The task: find among 16 crystals of space group R3m that contain silver one whose density of states near the Fermi level is 0.62 states/eV per atom, within 0.02 states/eV per atom. I worked through the candidates one at a time with PBEsol in VASP 6.6.1. Here is the mean nearest-neighbour distance of each candidate, as found in earlier calculations.

| candidate | mean nearest-neighbour distance (Å) |
|---|---|
| Co2Cu3AgSb2 | 2.478 |
| Cu3Ag3Sn2 | 2.699 |
| CuAgPdSn | 2.651 |
| CoCu2Ag2 | 2.600 |
| Ga2Cd4AgIr | 2.710 |
| CoAgBr2 | 2.439 |
| AgAu2Sn | 2.860 |
| In2Cd4AgIr | 2.855 |
| AgPdPt4Sn2 | 2.739 |
| Ag3Au3Pb2 | 2.919 |
| Cu2AgSn | 2.615 |
| CaAg4SbP | 2.717 |
| Ni4AgPdSn2 | 2.608 |
| Al2Cd4AgIr | 2.693 |
| Cu4AgPdSn2 | 2.663 |
| Al2CuAg | 2.621 |

Among crystals of space group R3m that contain silver, earlier results suggest that a larger mean nearest-neighbour distance mostly goes with a lower density of states near the Fermi level. That gave me a way to choose.

The first candidate is Ga2Cd4AgIr, and its density of states near the Fermi level comes out as 0.40 states/eV per atom. The value is too low, so the next candidate has a smaller mean nearest-neighbour distance: CoCu2Ag2, at 2.600 Å, giving 0.62 states/eV per atom. That meets the target of 0.62 states/eV per atom, so this crystal is the one.